One candidate at a time, PBE runs in GPAW look for a crystal among 8 films with (001) faces that contain fluorine with an ionisation energy of 6.1 eV, within 0.1 eV. The geometries used here were relaxed with PBEsol beforehand.

From earlier calculations, the candidates have the following band gaps:

```
candidate      crystal structure    film  band gap (eV)
Li4NF(001)                I4_1/a   9.8 Å           0.95
RbSO2F(001)               P2_1/m  13.6 Å           4.09
NaPF6(001)                 Fm-3m  11.7 Å           6.88
NaZnF3(001)                 Pnma  10.8 Å           3.79
RbLiF2(001)                 C2/c   7.7 Å           5.12
SnF2(001)               P4_12_12  10.2 Å           2.89
KF(001)                rock salt  21.2 Å           5.03
K2MgH2F2(001)             I4/mmm  13.3 Å           3.50
```

The choice is guided by earlier results for films with (001) faces that contain fluorine: a larger band gap has mostly come with a higher ionisation energy.

1. The search starts with Li4NF(001), which gives 2.4 eV.
2. The result is too low. Next comes RbSO2F(001), whose band gap is larger (4.09 eV). It gives 6.0 eV.

That matches the target of 6.1 eV, so this is the crystal sought, found after two runs.